Goal: the biaxial strain in the (0001) plane that brings the density of MgH2O2 (P-3m1) to 2.327 g/cm³, within 0.006 g/cm³. Each run is a calculation with PET-OMat-S+D3(BJ) in UPET 0.3.1. The setup allows runs at 0, +1, +2 and +3 %, with no settings in between or beyond these.

The first run, at 0 %, gives 2.449 g/cm³. The value so far is too high. Since stretching a crystal usually lowers its density, the next run moves to +2 %, which gives 2.368 g/cm³. A straight line through the last two runs reaches the target at about +3.0 %. The nearest available setting is +3 %, which gives 2.329 g/cm³. With this result inside the tolerance, the search is complete after three runs.

Below is the full list of these runs, in the order in which they were run.

```
strain (%)  density (g/cm³)
0                     2.449
2                     2.368
3                     2.329
```